To identify which of 12 crystals of four elements has a volume per atom of 13.10 Å³, within 0.60 Å³, candidates are calculated singly with PET-OMAD-S in UPET. For every candidate, the mean atomic mass is known in advance, as listed here.

| candidate | structure | mean atomic mass (u) |
|---|---|---|
| ScTaIn2As2 | F222 | 100.90 |
| In3AsPN | Imm2 | 77.39 |
| Mg2AlAuTe4 | I-42m | 97.87 |
| KNa3Mg4Sb4 | I4mm | 57.69 |
| YSc2AlN4 | Pm | 32.73 |
| Hg3TeSeS | Imm2 | 140.07 |
| Zn3Cd2TeS4 | R3m | 67.68 |
| TiTaNbRu3 | Pmm2 | 104.16 |
| ZrTiVN | P-6m2 | 51.01 |
| Mg2CdAsP | Pmm2 | 53.38 |
| Al2In2SbP3 | Cmm2 | 62.29 |
| Li2La2Ti3O10 | I4/mmm | 35.02 |

Among crystals of four elements, those with a higher mean atomic mass have mostly had a larger volume per atom in earlier results, and the search uses this as a guide.

1. The calculation for Mg2CdAsP, chosen first, gives a volume per atom of 20.34 Å³.
2. The value lies above the target, so YSc2AlN4, whose mean atomic mass is lower at 32.73 u, is calculated next. It gives 13.36 Å³.

The search ends here, since this crystal meets the target within the tolerance.